# Target volume per atom for GaCuW2O8 (P2): search over the biaxial strain in the (001) plane

At which biaxial strain in the (001) plane does the volume per atom of GaCuW2O8 (P2) reach 10.91 Å³, within 0.03 Å³? We answer this with PBE calculations in VASP. Only the settings -4.5, -3, -1.5 and 0 % can be used.

At -3 %, the first run gives 10.73 Å³.

The current result is too low. It is known that stretching a crystal usually gives it more volume. This points to -1.5 %, which gives 10.92 Å³. That is close enough to 10.91 Å³. No further runs are needed.